This search looks among 8 films that contain lanthanum for one with an electron affinity of 4.22 eV, within 0.03 eV. Candidates are calculated one by one with PBEsol in CP2K 2026.2.

Earlier calculations report the mean nearest-neighbour distance for all candidates. The values are collected in the following table.

\begin{tabular}{lrrr}
\hline
candidate & crystal structure & film & mean nearest-neighbour distance (Å) \\
\hline
LaNbO4(001) & I4\_1/a & 5.9 Å & 1.947 \\
LaYS3(11-20) & P3m1 & 6.7 Å & 2.651 \\
La2Zn2SbAsO2(100) & – & 8 Å, As at the surface & 2.408 \\
La2Zn2BiSbO2(100) & – & 8 Å, Bi at the surface & 2.476 \\
LaTaO4(010) & P2/c & 11.3 Å & 1.975 \\
LaVO4(110) & I4\_1/amd & 7.9 Å & 1.835 \\
LaZnSbO(100) & – & 8 Å, Sb at the surface & 2.462 \\
La2Zn2SbPO2(100) & – & 8 Å, P at the surface & 2.376 \\
\hline
\end{tabular}

We choose candidates using a trend in earlier results for films that contain lanthanum. In these, the electron affinity is mostly smaller when the mean nearest-neighbour distance is larger.

The search begins with La2Zn2BiSbO2(100). Its electron affinity is 2.61 eV.

The result is below the target. The next choice is LaVO4(110), with a smaller mean nearest-neighbour distance of 1.835 Å. It gives 4.24 eV.

This matches the target of 4.22 eV. The search stops with this crystal.